We want a crystal among 11 crystals of three elements whose band gap is 1.10 eV to within 0.10 eV. Each candidate is calculated separately with r2SCAN+D3(BJ) in VASP. Structure relaxation had been done beforehand with r2SCAN.

The table lists the known mean atomic mass of every candidate.

| candidate | mean atomic mass (u) |
|---|---|
| Mg3Zn2O5 (R-3m) | 28.37 |
| In3SbAs2 (P2/m) | 102.68 |
| AlIn2P3 (Cc) | 58.26 |
| K2SnI6 (P2_1/c) | 106.48 |
| B2SbAs (Pm) | 54.58 |
| CuPbTe2 (P4/mmm) | 131.49 |
| CuAg2Sn (Pmmn) | 99.50 |
| SrSnP (P4/nmm) | 79.10 |
| Al3Sb2P (Imm2) | 59.24 |
| CsSrCl3 (cubic perovskite) | 65.38 |
| InBP2 (R3m) | 46.89 |

In earlier results on crystals of three elements, the band gap was mostly smaller for those with a higher mean atomic mass. This trend guides the choice.

The search starts with AlIn2P3, which yields 1.89 eV. To bring the value down, the next choice has a higher mean atomic mass: CsSrCl3, with 65.38 u, giving 5.75 eV. Contrary to what its mean atomic mass suggests, the value for CsSrCl3 moved away from the target. Factors other than the mean atomic mass matter, and the search goes on. Since the value exceeds the target, we pick CuPbTe2, with a higher mean atomic mass of 131.49 u. Its result is 0.00 eV. A linear estimate from the last two results places the target near a mean atomic mass of 118.84 u. The closest candidate left is K2SnI6, at 106.48 u, which yields 1.15 eV. This crystal is the match, and the search concludes.